Here is how I searched the 10 point defects in crystals that contain tungsten for one with a change in volume per atom of -0.51 %, to within 0.09 %. Each change in volume per atom was calculated separately with PBE+D3(BJ) in GPAW 26.7.0.

Earlier calculations give the distance to the site's neighbours for every candidate, and I have collected these in the following table.

```json
[
  {"candidate": "W2Se3S", "crystal structure": "P3m1", "defect": "16.7% Br", "mean distance to neighbours (Å)": 2.7055},
  {"candidate": "VWTe2S2", "crystal structure": "P3m1", "defect": "25% Br", "mean distance to neighbours (Å)": 2.7046},
  {"candidate": "W3MoS8", "crystal structure": "Pmm2", "defect": "Br-doped, cell of 24 atoms", "mean distance to neighbours (Å)": 2.6346},
  {"candidate": "ReW2MoS8", "crystal structure": "Pmm2", "defect": "Nb-doped, cell of 24 atoms", "mean distance to neighbours (Å)": 2.4370},
  {"candidate": "WMoTe2S2", "crystal structure": "P3m1", "defect": "12.5% P", "mean distance to neighbours (Å)": 2.4175},
  {"candidate": "WMoSeS3", "crystal structure": "P3m1", "defect": "3.7% P", "mean distance to neighbours (Å)": 2.4360},
  {"candidate": "W3MoSe6S2", "crystal structure": "P3m1", "defect": "I-doped, cell of 36 atoms", "mean distance to neighbours (Å)": 2.7824},
  {"candidate": "ZrPdWS6", "crystal structure": "Cm", "defect": "Bi-doped, cell of 27 atoms", "mean distance to neighbours (Å)": 2.9524},
  {"candidate": "W2Mo2SeS7", "crystal structure": "P3m1", "defect": "Sb-doped, cell of 48 atoms", "mean distance to neighbours (Å)": 2.7616},
  {"candidate": "WMoTeS3", "crystal structure": "P3m1", "defect": "Br-doped, cell of 24 atoms", "mean distance to neighbours (Å)": 2.6511}
]
```

Earlier results for point defects in crystals that contain tungsten show that those with a larger distance to the site's neighbours mostly have a larger change in volume per atom, and I used this to guide the choice.

I started with Br-doped WMoTeS3, whose change in volume per atom came out at 1.53 %.

To bring the value down, the next candidate needed a smaller distance to the site's neighbours, so I took WMoTe2S2 with 12.5% P (2.4175 Å), which gave -0.65 %.

From a straight line through the last two results I estimated a distance to the site's neighbours of about 2.4325 Å, and WMoSeS3 with 3.7% P, at 2.4360 Å, was the closest one still untried. Its result was -0.51 %.

That makes this crystal the one being looked for, and the search stops here.